**Searching sheets that contain thallium for a desired minimum direct gap**

We searched 9 sheets that contain thallium for a minimum direct gap of 2.008 eV (within 0.050 eV). The minimum direct gap of each candidate was computed in turn with r2SCAN in VASP 6.6.1.

The following table collects the mean nearest-neighbour distance for each candidate, as obtained in earlier calculations.

```
candidate                        form  mean nearest-neighbour distance (Å)
GaTlSeS                  single layer                                 2.53
Ga3Tl3Te2Se4             single layer                                 2.58
TlBr                     single layer                                 3.08
Tl2S                     single layer                                 2.91
Tl2O          turned 180°, Tl over Tl                                 2.54
Tl2Pt4Bi3Br3             single layer                                 2.71
Tl2Se                    single layer                                 3.02
Tl2Pt4Bi3Cl3             single layer                                 2.65
Tl2Pt4Bi3I3              single layer                                 2.76
```

Earlier results for sheets that contain thallium show that those with a larger mean nearest-neighbour distance mostly have a larger minimum direct gap, and we use this to guide the choice among them.

We begin with GaTlSeS, whose minimum direct gap comes out at 0.749 eV.

Since the value is too low, the next candidate should have a larger mean nearest-neighbour distance. We chose Tl2S, with 2.91 Å, and found 1.967 eV.

That result lies within the tolerance, which makes this crystal the one sought. The search took two runs in total.